Adjusting the strain along [110] under uniaxial stress to set the volume per atom of InSb (zinc blende)

Calculations at the LDA level in CP2K were used to locate the strain along [110] under uniaxial stress at which InSb (zinc blende) attains a volume per atom of 33.928 Å³, to within 0.020 Å³. Runs can be carried out only at 0, +1.2, +2.4 and +3.6 %, with no intermediate settings.

A first calculation at 0 % gives a value of 33.764 Å³. So far the value is too low. It is known that stretching a crystal usually gives it more volume, and the search therefore continues with +2.4 %, for which we obtain 34.094 Å³. The linear estimate based on the last two runs is about +1.2 %, and the closest setting that can be used, +1.2 %, gives 33.924 Å³. The result lies close enough to 33.928 Å³ to fall within the tolerance, and no further runs are needed.